At which biaxial strain in its plane does the ionisation energy of VTeSe (single layer) reach 5.26 eV, within 0.01 eV? This is answered by calculations with PBEsol in GPAW. The structures used here had been relaxed beforehand with a different method, PBE. We can perform runs at -1, -0.5, 0, +0.5 and +1 %, but at no other settings.

A first calculation at 0 % returns 5.30 eV.

The result exceeds the target. With only one run the direction is unclear, so +0.5 % is tried as a second point and gives 5.33 eV.

From the last two results a linear estimate of -0.67 % follows. The nearest available setting to this is -0.5 %, which gives 5.26 eV.

The result lies close enough to the target of 5.26 eV, and the search stops after three runs.

To close the protocol, the runs are listed below in the same order in which they were made.

| strain (%) | ionisation energy (eV) |
|---|---|
| 0 | 5.30 |
| 0.5 | 5.33 |
| -0.5 | 5.26 |